Density of AlGa3SbAs3 (P3m1) as a function of biaxial strain in the (10-10) plane

At what biaxial strain in the (10-10) plane does the density of AlGa3SbAs3 (P3m1) reach 4.794 g/cm³, within 0.020 g/cm³? Calculations with PET-OMat-S in UPET 0.3.1 answer this. For this search, the available settings are -2.4, -1.2, 0, +1.2 and +2.4 %. Values in between cannot be calculated.

The first run, at 0 %, gives 4.756 g/cm³. Our value is too low. Because stretching a crystal usually lowers its density, the search moves toward -1.2 %. That run gives 4.835 g/cm³. Between -1.2 % and 0 % lies the target, 4.794 g/cm³. These two settings are neighbours. Yet neither result is within the tolerance. The nearer one is 0 %, giving 4.756 g/cm³. Drawing a straight line between them, the target is reached at about -0.6 %.